Finding the strain along [0001] under uniaxial stress that gives AlBP2 (R3m) a target mean nearest-neighbour distance

The aim is to find the strain along [0001] under uniaxial stress at which AlBP2 (R3m) has a mean nearest-neighbour distance of 2.087 Å, to within 0.001 Å. Calculations use PBEsol in GPAW. The choice of setting is limited to -0.8, 0, +0.8 and +1.6 %.

A first calculation at -0.8 % yields 2.073 Å. The value so far is too low. Since stretching a crystal usually moves its atoms apart, the next setting is 0 %. It gives 2.078 Å.

From a straight line through the last two points, the target lies at about +1.44 %. The run at +1.6 % gives 2.087 Å. The target is met within the tolerance, and the search is complete.

All runs described above are listed here in order.

| strain (%) | mean nearest-neighbour distance (Å) |
|---|---|
| -0.8 | 2.073 |
| 0 | 2.078 |
| 1.6 | 2.087 |